For Y2SeO2 (P-3m1), the question is which strain along [0001] under uniaxial stress gives a band gap of 2.89 eV within 0.02 eV. It is answered with LAK calculations, run in VASP. For this question the available settings are -2, -1, 0, +1 and +2 %. No other values can be computed.

The first run, at -2 %, gives 2.95 eV. The search began at the edge of the available settings, where the result came out too high. This leaves one direction open, and the run with -1 % gives 2.88 eV. The result lies within the tolerance, and the search stops here. By interpolation between the runs, the setting for exactly 2.89 eV is about -1.14 %.